## Finding the pressure at which CaZn2Sb2 (P-3m1) reaches a wanted lattice parameter c

At which pressure does the lattice parameter c of CaZn2Sb2 (P-3m1) reach 7.296 Å, within 0.010 Å? We answer this with r2SCAN calculations in GPAW. Runs can be performed at 0, 1.5, 3 and 6 GPa, but not at any intermediate setting.

Starting at 0 GPa, we obtain 7.466 Å. Because pressure usually shortens the lattice parameters, a value that is too high points toward 1.5 GPa. That run gives 7.379 Å. The last two runs suggest, on a straight line, a setting of about 2.9 GPa. We use 3 GPa and get 7.302 Å. This lies within the tolerance, which completes the search.